Which of these 13 crystals of space group P-3m1 has an elastic constant C33 of 79.67 GPa, within 9.00 GPa? We find out by running PET-OMat-S in UPET on one candidate at a time.

Earlier calculations tell us the mean nearest-neighbour distance of all the candidates. Let us write them down.

| candidate | mean nearest-neighbour distance (Å) |
|---|---|
| GaAuS2 | 2.5874 |
| Mg2CdBi2 | 3.0539 |
| Al2PdGe2 | 2.6518 |
| Ti2CdSiO6 | 1.9655 |
| HfWN2 | 2.2314 |
| VMnAs2 | 2.5002 |
| MgPb2Te2Se | 3.0611 |
| Cr2Si | 2.4543 |
| YAl2SiGe | 2.6070 |
| In3Ag2Au3Pd4 | 2.7948 |
| CuAu2Pt3Sn6 | 2.7277 |
| Zr3Al2W3C4 | 2.2998 |
| AlAgTe2 | 2.8983 |

Among crystals of space group P-3m1, a larger mean nearest-neighbour distance mostly goes with a lower elastic constant C33, judging by earlier results. That guides our choice here. The first candidate is YAl2SiGe, which gives 114.89 GPa. Since we're above the target, we try Al2PdGe2, with its larger mean nearest-neighbour distance of 2.6518 Å. It gives 76.41 GPa. Here we find it: this is the crystal we are after.